# Finding the strain along [100] under uniaxial stress that gives KNbO3 (Amm2) a chosen band gap

Here the strain along [100] under uniaxial stress serves as the setting to be tuned. The goal is a band gap of 2.34 eV for KNbO3 (Amm2), within 0.02 eV, as calculated with PBEsol in GPAW 26.7.0. Each crystal structure had first been relaxed using PBE. Each calculation must use one of the settings -2, -1, 0, +1 and +2 %. Settings outside this list are not available.

The first run, at 0 %, gives 2.14 eV.
Since the value is too low and one run gives no direction, the next run is at −2 %. It yields 2.34 eV.
This value is within the tolerance. The search ends after two runs.